Searching crystals that contain gallium for one with a wanted band gap

To find, among 11 crystals that contain gallium, the one with a band gap of 0.88 eV, within 0.08 eV, I calculated the candidates one by one using MS-PBEl in VASP. For each candidate, the mean nearest-neighbour distance is known from earlier calculations. Here they are:

| candidate | structure | mean nearest-neighbour distance (Å) |
|---|---|---|
| Ga4SbP3 | P-43m | 2.4322 |
| Ti2GaC | R-3m | 2.2913 |
| GaAgSe2 | I-42d | 2.4975 |
| Ga4CuIr | I422 | 2.5743 |
| GaHgTe2 | I4/mcm | 2.8469 |
| GaB2P3 | Imm2 | 2.0356 |
| GaB2As3 | Imm2 | 2.1433 |
| V2Ga | I4/mmm | 2.5821 |
| V2GaC | R-3m | 2.1908 |
| ScZnGaO4 | R3m | 1.9854 |
| GaP | zinc blende | 2.3765 |

The choice was guided by earlier results for crystals that contain gallium, where those with a larger mean nearest-neighbour distance mostly have a smaller band gap.

I started with Ga4CuIr, whose band gap came out at 0.00 eV. Since the result was below the target, I moved to Ti2GaC, with a smaller mean nearest-neighbour distance of 2.2913 Å, and got 0.00 eV. This was too low, which called for a smaller mean nearest-neighbour distance. I chose GaB2P3 at 2.0356 Å, and the result was 0.85 eV. That matches 0.88 eV, so this crystal is the one the search was after.